The strain along [100] under uniaxial stress is sought at which the uniaxial stress of TaNbP2 (Imm2) comes to 2.306 GPa (tolerance 0.200 GPa). Method: r2SCAN in the unnamed code. Runs can be made at -1, -0.5, +0.5 and +1 % only.

First, at -0.5 %, the result is -1.158 GPa. More stretching needs more tensile stress. With the value too low, the search moves to +0.5 %, which gives 1.099 GPa.

The last two runs, joined by a straight line, point to about +1.03 %. At +1 %, the closest available, the result is 2.349 GPa. This matches 2.306 GPa within the tolerance. The search ends after three runs.